# Search over biaxial strain in the (0001) plane for a given mean nearest-neighbour distance of ZnSiN2 (P3m1)

For ZnSiN2 (P3m1), we look for the biaxial strain in the (0001) plane at which the mean nearest-neighbour distance equals 1.788 Å within a tolerance of 0.001 Å. The answer is found by running LAK calculations in VASP at several settings. Runs can be carried out at -0.75, 0, +0.75 and +1.5 % and at no other settings.

The search begins at 0 %, where the result is 1.783 Å. The result up to here was too low. Given that stretching a crystal usually moves its atoms apart, the appropriate next setting was +0.75 %, and it gave 1.788 Å. The result falls within the tolerance around the target 1.788 Å, which ended the search after two runs.